Among 13 crystals of three elements, we look for one with a density of 10.9 g/cm³ within 0.3 g/cm³. MACE-MPA-0 calculations in MACE 0.3.16 handle one candidate after the other. Below, we list the mean atomic mass that is already known for each candidate.

```json
[
  {"candidate": "Si3GeC2", "structure": "P2_1", "mean atomic mass (u)": 30.2},
  {"candidate": "NaBiSe2", "structure": "R3m", "mean atomic mass (u)": 97.5},
  {"candidate": "Ti2CuPt", "structure": "P4mm", "mean atomic mass (u)": 88.6},
  {"candidate": "HfV3O8", "structure": "Immm", "mean atomic mass (u)": 38.3},
  {"candidate": "Fe2NiCu", "structure": "P3m1", "mean atomic mass (u)": 58.5},
  {"candidate": "Co2NiSi6", "structure": "I4/mmm", "mean atomic mass (u)": 38.3},
  {"candidate": "Fe5Pd3Pt2", "structure": "R-3m", "mean atomic mass (u)": 98.9},
  {"candidate": "Cu2AuSb", "structure": "F-43m", "mean atomic mass (u)": 111.5},
  {"candidate": "CoNi3Si4", "structure": "P2_1/m", "mean atomic mass (u)": 43.4},
  {"candidate": "SrInSn", "structure": "P6_3/mmc", "mean atomic mass (u)": 107.0},
  {"candidate": "Sn3Pb2C5", "structure": "C2", "mean atomic mass (u)": 83.1},
  {"candidate": "Mg2FeH6", "structure": "Fm-3m", "mean atomic mass (u)": 12.3},
  {"candidate": "TiAlRh2", "structure": "P4/mmm", "mean atomic mass (u)": 70.2}
]
```

This trend holds for crystals of three elements in earlier results: as the mean atomic mass gets higher, the density mostly gets higher. It guides which candidate comes next.

We start with Co2NiSi6, whose density comes out as 4.9 g/cm³.

To raise the value, the next candidate is Cu2AuSb, with a higher mean atomic mass of 111.5 u. It gives 10.8 g/cm³.

That matches the target of 10.9 g/cm³ within the tolerance, and the search ends after two runs.